We go through 14 crystals that contain gallium one at a time, computing the density with LDA in VASP, until one lands within 0.2 g/cm³ of 3.6 g/cm³.

The mean atomic mass is already known for every candidate:

| candidate | mean atomic mass (u) |
|---|---|
| GaInSe2 (I4/mcm) | 85.62 |
| Al3Ga3P4N2 (Cm) | 36.84 |
| Hf3Ga3In2 (P-6m2) | 121.78 |
| GaBSb2 (P3m1) | 81.01 |
| Al4GaP5 (Imm2) | 33.25 |
| GaNiAs (half-Heusler) | 67.78 |
| GaInAs2 (P3m1) | 83.60 |
| GaHgS2 (P-6m2) | 83.61 |
| Ga2CdSnO6 (P-6m2) | 46.66 |
| Li2Ga (Cmcm) | 27.87 |
| AlGaIn2P4 (Pmm2) | 56.28 |
| ScAlGa2In2N6 (P1) | 43.76 |
| Al2GaAg3Se6 (C2) | 76.76 |
| GaP (wurtzite) | 50.35 |

The choice follows a trend from earlier results: in crystals that contain gallium, the mean atomic mass and density mostly rise together, so a higher mean atomic mass points to a higher density. Starting candidate GaInAs2. Result: 5.6 g/cm³. That is too high, so we move to a crystal with a lower mean atomic mass: AlGaIn2P4, at 56.28 u. It gives 4.2 g/cm³. From the last two results, a straight line places the target at a mean atomic mass of about 44.57 u. ScAlGa2In2N6, with 43.76 u, lies closest and yields 5.8 g/cm³. The result for ScAlGa2In2N6 moves away from the target, against the rule of thumb. So the mean atomic mass is not all that counts, and we continue. Since the value is too high, we try Li2Ga, which has a lower mean atomic mass (27.87 u). Result: 3.2 g/cm³. We fit a straight line to the last two results and find a mean atomic mass of about 30.31 u. Among the rest, Al4GaP5 (33.25 u) is nearest. It gives 2.8 g/cm³. Al4GaP5 breaks the expected trend and moves the value away from the target. We note that the mean atomic mass is not everything and continue. We need a higher value and turn to Al3Ga3P4N2, with a higher mean atomic mass of 36.84 u. It returns 3.7 g/cm³. This is the crystal we want, and the search ends.